Here the biaxial strain in its plane is varied until the calculated film height of FeCoTe2 (single layer) lies within 0.005 Å of 3.359 Å. All runs use MACE-MPA-0 in MACE 0.3.16. The available settings are 0, +0.75, +1.5 and +2.25 %, and runs at any other setting are not possible.

At 0 %, the starting point, the result is 3.453 Å. With the starting setting at the edge of what is available and its result above the target, the search can only proceed in one direction. It moves to +1.5 %, where the calculation returns 3.390 Å. From the last two points, a linear estimate places the target at roughly +2.24 %. The run at +2.25 %, the closest setting on offer, returns 3.360 Å. With this, the target of 3.359 Å is met within the tolerance, and no further runs are needed.